Which of 10 crystals of space group C2 has a band gap of 0.8 eV, within 0.2 eV? To answer this, the band gap is calculated candidate by candidate at the PBE+D3(BJ) level using VASP 6.6.1. Structural relaxation was carried out beforehand at the PBEsol level.

Each candidate is listed below together with its mean atomic mass, which is known beforehand.

```
candidate    mean atomic mass (u)
Sn9Pb                       127.6
SiO2                         20.0
CdHg2Te3                    149.4
AlIn3Hg2Te8                 128.1
GeSnSe2S2                    68.9
Al3InHg2Te8                 115.6
Al4N3F3                      20.7
SiGeO4                       27.5
Si3GeO8                      23.7
Si3Ge3N8                     29.6
```

Previous results for crystals of space group C2 reveal an inverse correlation: those with a higher mean atomic mass mostly exhibit a smaller band gap. This informs the order of evaluation.

The search starts with Sn9Pb, yielding 0.0 eV. The result is below the target, so Al3InHg2Te8, with a lower mean atomic mass of 115.6 u, is calculated next and gives 0.9 eV. The result agrees with 0.8 eV within the tolerance, so this crystal is the one sought.